Among 15 crystals that contain tungsten, a crystal with an electron mean free path at 300 K of 13.4 nm, to within 0.4 nm, was sought. Candidates were calculated one after another with PBEsol, using the unnamed code.

Previously calculated values of the Fermi velocity for the candidates were as follows.

```
candidate	mean Fermi velocity (×10⁵ m/s)
WMo (P4/nmm)	5.29
WMo3 (Immm)	7.05
PtIrWMo (Pmm2)	5.30
Nb2W (P-3m1)	5.03
NbWMo2 (F-43m)	7.29
IrW (P4/mmm)	7.99
Ta2W (P-3m1)	4.82
VW2 (I4/mmm)	7.15
PtIrWMo (Pmmm)	4.87
TaWN2 (Imm2)	5.63
WMoN2 (P3m1)	3.71
TiTaW2 (Heusler)	5.41
Ti2InW (P4/mmm)	3.37
VWN2 (Imm2)	4.09
AgIr2W (P4/mmm)	5.26
```

For crystals that contain tungsten, previous results indicated that the Fermi velocity and the electron mean free path at 300 K mostly rose together, those with a higher Fermi velocity having a longer electron mean free path at 300 K. This informed the selection.

The first candidate was AgIr2W, whose electron mean free path at 300 K came out as 4.8 nm.

The value lay below the target, so the search moved to a higher Fermi velocity. For NbWMo2, with 7.29 ×10⁵ m/s, the calculation gave 14.7 nm.

A straight line through the last two results put the target at a Fermi velocity of about 7.02 ×10⁵ m/s. Of the candidates left, WMo3 came nearest, at 7.05 ×10⁵ m/s, and it gave 13.7 nm.

This crystal satisfied the requirement of 13.4 nm, and the search closed after three runs.